Screening crystals of three elements by formation energy

Which of these 9 crystals of three elements reaches a formation energy of -2.771 eV/atom, to within 0.100 eV/atom? To find out, we run PBE calculations in CP2K, one crystal after another. The table below lists the mean atomic mass of each candidate, which is already known.

| candidate | structure | mean atomic mass (u) |
|---|---|---|
| TaNbC2 | P-6 | 74.47 |
| SrNi2As2 | I4/mmm | 70.97 |
| YGaP2 | P3m1 | 55.14 |
| Ni4BiAs3 | Pmm2 | 83.56 |
| Sr2VO4 | I4/mmm | 41.45 |
| TiBiO3 | cubic perovskite | 60.97 |
| Si3Ge4Sn | Cm | 61.69 |
| AuPd2Sn | P-6m2 | 132.13 |
| TiNbO4 | Cmmm | 34.13 |

For crystals of three elements, earlier calculations suggest that mean atomic mass and formation energy tend to rise together. The choice of the next candidate follows this trend.

For YGaP2, the first candidate, we get -0.663 eV/atom.

We need to come down, so we try TiNbO4, whose mean atomic mass of 34.13 u is lower. The calculation gives -2.751 eV/atom.

The result lies within the tolerance, which makes this crystal the answer.